### Which of the crystals that contain sulfur reaches a target minimum direct gap

To identify which of 10 crystals that contain sulfur has a minimum direct gap of 1.412 eV within 0.040 eV, we calculate the candidates one at a time with PBEsol+D3 in GPAW. The structures come from a prior relaxation with PBE. The table below lists the mean atomic mass of each candidate, which is known beforehand.

```
candidate	structure	mean atomic mass (u)
Zn7HgS8	P3m1	57.2
MgS	P6_3mc	28.2
CdPbS2	R3m	95.9
Zn2BeTeS2	Imm2	55.2
CaZn3S4	Amm2	45.6
CaZn2TeS2	Imm2	60.4
CuSbSO	R3m	58.3
NaS	P-62m	27.5
Zn2CdHgS4	P3m1	71.5
CdZnS2	R3m	60.5
```

The choice follows a trend from earlier results for crystals that contain sulfur: those with a higher mean atomic mass mostly show a smaller minimum direct gap.

Starting with NaS, we find a minimum direct gap of 1.589 eV. Being above the target, this points to a crystal with a higher mean atomic mass, and MgS, at 28.2 u, yields 3.217 eV. For MgS, the value departs from the target instead of approaching it, so mean atomic mass only partly guides the choice. We proceed with further candidates. To bring the value down, we select Zn2CdHgS4, whose mean atomic mass of 71.5 u is higher, and obtain 0.523 eV. The last two results place the target at a mean atomic mass of about 57.2 u on a straight line. Nearest among the remaining crystals is Zn7HgS8 (57.2 u), which gave 1.436 eV. This crystal is the one sought, and the search ends.